In this exercise, the density of 11 crystals of space group P2_1/m is calculated candidate by candidate with PBE in the unnamed plane-wave code, until one is found at 4.31 g/cm³ within 0.30 g/cm³.

Each candidate's mean atomic mass is known already, and the table below lists it.

| candidate | mean atomic mass (u) |
|---|---|
| Co5AgPd | 73 |
| Ge2SiN4 | 33 |
| Ti2NiRuSi2 | 52 |
| LiSbSe2 | 72 |
| InAu2Sb | 158 |
| FeCoB2 | 34 |
| Ba2Cd2BiAsF2 | 103 |
| BiSb | 165 |
| PdPtSiGe | 101 |
| BeGa2O4 | 30 |
| Pt2SiGe | 123 |

The choice is guided by a tendency seen in earlier results for crystals of space group P2_1/m: a higher mean atomic mass mostly goes with a higher density.

We begin with Co5AgPd, for which the calculation gives 9.51 g/cm³. The result exceeds the target. We therefore turn to BeGa2O4, whose mean atomic mass is lower at 30 u, and obtain 4.33 g/cm³. This meets the requirement, and the search is complete after two runs.